At which biaxial strain in the (0001) plane does the in-plane stress of Ag3AsO3 (R3c) come to -0.7 GPa, within 0.2 GPa? To answer this, SevenNet-0 calculations are run in SevenNet at several settings. Calculations are possible at -2, -1, +1 and +2 %. Settings in between these values are not covered.

Starting at +2 %, the calculation returns 1.5 GPa. The next setting follows from the fact that more stretching needs more tensile stress. Since the value so far is too high, the run is made at +1 %, and the result is 0.8 GPa. A straight line through the last two runs reaches the target at about -1.1 %. The nearest available setting is -1 %, which gives -0.8 GPa. The search is complete after three runs, because this value is within the tolerance.